### ThPt3 (P6_3/mmc): reaching a set formation energy by adjusting share of Pt replaced by Al

The question for ThPt3 (P6_3/mmc) is at which share of Pt replaced by Al its formation energy reaches -0.4546 eV/atom, within 0.0400 eV/atom. I am answering it with r2SCAN calculations in the unnamed plane-wave code. Runs are possible only at 0, 33.3, 66.7, 83.3 and 100 %, so the answer has to come from these settings.

My first calculation was at 0 %. The result is -1.1439 eV/atom. First run: extreme setting, value too low. Remaining settings lie on one side. Run at 66.7 % gives -0.8909 eV/atom. I kept going in the same direction, to 100 %, since the last step was not large enough. This gave -0.4380 eV/atom. Since this is within the tolerance, no further runs were needed. To reach exactly -0.4546 eV/atom, the interpolated setting would be about 98.8 %.